Candidate by candidate, LDA calculations in SIESTA test 12 crystals of space group Pm for a density within 0.300 g/cm³ of 8.098 g/cm³. The search can draw on the mean atomic mass, known for all candidates and listed below.

\begin{tabular}{lr}
\hline
candidate & mean atomic mass (u) \\
\hline
ZrHfTeSe3 & 106 \\
InAu & 156 \\
Ir4SiGe3 & 127 \\
HfTi2WSi4 & 71 \\
ZrHf2Ti3Al2Ni & 78 \\
Pd2Pt2SiGe3 & 106 \\
ZrWMo2Te6Se2 & 116 \\
NiPdIr2Si2Ge2 & 94 \\
Ni2PdIrGe4 & 88 \\
Al2Ga2As3P & 56 \\
Si3Ge2SnN8 & 33 \\
AlGa2In5Te3Se5 & 95 \\
\hline
\end{tabular}

Earlier results for crystals of space group Pm show that those with a higher mean atomic mass mostly have a higher density as well. This trend guides the choice of candidates.

1. First up is NiPdIr2Si2Ge2, yielding 10.988 g/cm³.
2. To bring the value down, we try HfTi2WSi4, with a mean atomic mass of 71 u, which is lower. It returns 8.111 g/cm³.

This is the crystal the search is after, found after two runs.